To find the strain along [010] under uniaxial stress at which TaNbO5 (P2/m) attains a band gap of 2.604 eV, within 0.007 eV, we performed a series of PBEsol calculations with SIESTA. Since runs are possible only at -2.25, -1.5, -0.75 and 0 %, the answer is restricted to these values.

We began at −2.25 %, where the calculation yields 2.684 eV. With the first run at the edge of the range giving too high a value, the search could continue in one direction only, and the run at −0.75 % then gave 2.602 eV. This is close enough to the target of 2.604 eV to fall within the tolerance, which ended the search. Interpolation between the existing runs indicates that exactly 2.604 eV corresponds to a setting of about −0.787 %.